# Tuning the minimum direct gap of GaInTeSe (single layer) by biaxial strain in its plane

The question here is at which biaxial strain in its plane the minimum direct gap of GaInTeSe (single layer) comes within 0.009 eV of 0.754 eV. I answered it with SCAN calculations in GPAW. Before the calculations, the crystal structures had been relaxed with PBEsol. Calculations are possible at -1.2, 0, +1.2 and +2.4 % only, and at no other setting.

I started at 0 %, which gives 0.691 eV. Since the result is too low and one run cannot show the direction, I ran a second calculation at +2.4 %. The result is 0.820 eV. A straight line through the two latest runs points to about +1.2 %. The nearest available setting is +1.2 %, where I obtained 0.750 eV. The result meets the target of 0.754 eV within the tolerance, so the search ends after three runs.